# Target ionisation energy in sheets that contain hafnium

The task is to identify which of 11 sheets that contain hafnium has an ionisation energy within 0.07 eV of 5.76 eV, calculating the ionisation energy with LDA in GPAW for one candidate at a time. Earlier calculations give the mean nearest-neighbour distance of each candidate, listed below.

| candidate | form | mean nearest-neighbour distance (Å) |
|---|---|---|
| ZrHfSeS3 | single layer | 2.53 |
| ZrHfI2N2 | single layer | 2.42 |
| ZrHf4S10 | single layer | 2.51 |
| Hf3Se5S | single layer | 2.59 |
| HfNb2MoSe4S4 | single layer | 2.47 |
| HfBr2 | single layer | 2.70 |
| HfO2 | 2 layers | 2.08 |
| ZrHfS4 | single layer | 2.51 |
| ZrHfAs2I2 | single layer | 2.76 |
| Zr2HfSe6 | single layer | 2.64 |
| HfSeS | turned 180°, Se over Hf | 2.55 |

Within sheets that contain hafnium, earlier results link a larger mean nearest-neighbour distance to a lower ionisation energy in most cases. Candidates are chosen with this in mind. The search begins with HfNb2MoSe4S4, which gives 6.06 eV. The result exceeds the target. Moving to a larger mean nearest-neighbour distance, we take ZrHfSeS3 (2.53 Å), which gives 6.09 eV. The result for ZrHfSeS3 moved away from the target, against the rule of thumb, so the mean nearest-neighbour distance is not all that counts. The search continues. Since the value is above the target, the next candidate has a larger mean nearest-neighbour distance: Hf3Se5S at 2.59 Å, giving 5.66 eV. A straight line through the last two results puts the target at a mean nearest-neighbour distance of about 2.58 Å. Of the remaining crystals, HfSeS comes nearest (2.55 Å) and gives 5.79 eV. This crystal fits the requirement within the tolerance, which completes the search after four runs.